Search over pressure for a wanted mean nearest-neighbour distance of Sr2NbRuO6 (P4/mmm)

It was to be found at which pressure the mean nearest-neighbour distance of Sr2NbRuO6 (P4/mmm) comes to 2.1271 Å, within 0.0007 Å. For this, calculations were run with PBEsol in the unnamed code. The answer has to be looked for among 0, 1.5, 3 and 4.5 GPa, since runs are possible at these settings only.

A value of 2.1316 Å was obtained from the first run, at 0 GPa. The run so far gave a value that is too high, and pressure usually brings the atoms closer together. This points towards 1.5 GPa, which was run next and gave 2.1267 Å. This agrees with the target of 2.1271 Å within the tolerance. In total, two runs were made.